## Setting the band gap of La2Zr2O7 (Fd-3m) through the choice of strain along [001] under uniaxial stress

We seek the strain along [001] under uniaxial stress at which the band gap of La2Zr2O7 (Fd-3m) reaches 5.51 eV within 0.01 eV, using calculations with HSE06 in VASP. Before the calculations, each structure was relaxed with r2SCAN. Computations were restricted to 0, +1.5, +3 and +4.5 %.

The calculation at +4.5 % comes first and gives 5.44 eV. The value from the first run, made at an extreme setting, is below the target. The search therefore moves to the settings on one side, starting with +1.5 %, which gives 5.56 eV.

A linear estimate from the last two runs puts the target at about +2.8 %. The nearest setting available is +3 %, which gives 5.51 eV. This meets the target within tolerance, which ends the search.